The task is to identify, among 9 crystals that contain magnesium, a crystal whose minimum direct gap equals 2.95 eV within 0.06 eV. Calculations are performed with revPBE in ABINIT for one candidate at a time. As a preliminary step, the crystal structures had been relaxed with PBEsol, and these structures were then used unchanged.

To guide the search, we use the mean atomic mass, which is known for each candidate and is shown below.

| candidate | mean atomic mass (u) |
|---|---|
| Mg4CdS5 (I-4m2) | 36.99 |
| MgZnO2 (P-6m2) | 30.42 |
| MgHg4S5 (I-4m2) | 98.70 |
| Mg2ZrTiO6 (I4/m) | 28.37 |
| MgZnO2 (P3m1) | 30.42 |
| Mg2OsH6 (Fm-3m) | 27.21 |
| Mg4Te3Se (P-4m2) | 69.87 |
| MgAlGaO4 (Imma) | 26.43 |
| Mg3CdO4 (Pm-3m) | 31.17 |

The choice of candidate follows a trend seen in earlier results for crystals that contain magnesium: where the mean atomic mass is higher, the minimum direct gap is mostly smaller.

As the first candidate we take MgAlGaO4. Its minimum direct gap comes out at 4.09 eV. This is too high, so the next candidate should have a higher mean atomic mass. We choose Mg4CdS5, whose mean atomic mass is 36.99 u, and obtain 2.88 eV. From the last two results on a straight line, the target lies at about 36.38 u in mean atomic mass. The run on Mg3CdO4 (31.17 u) gives 3.20 eV. With the target set at 2.95 eV, the computed values and the rule behind the search indicate that the crystal sought should have a mean atomic mass somewhere between 31.17 u and 36.99 u. None of the untried candidates lies in that range, so the search ends after three runs. The result that came nearest was 2.88 eV, obtained for Mg4CdS5.